We look for the pressure that gives AgPN2 (I-42d) a minimum optical phonon frequency of 101.5 cm⁻¹, to within 0.4 cm⁻¹, using r2SCAN in the unnamed code. The only settings we can calculate are 0, 4, 8, 12 and 16 GPa.

We begin with 0 GPa, which yields 97.2 cm⁻¹.

The value from the first run, at an end of the range, is too low. The search therefore continues on the remaining side with 4 GPa, and the result is 101.6 cm⁻¹.

This meets the target of 101.5 cm⁻¹, so no further runs are needed.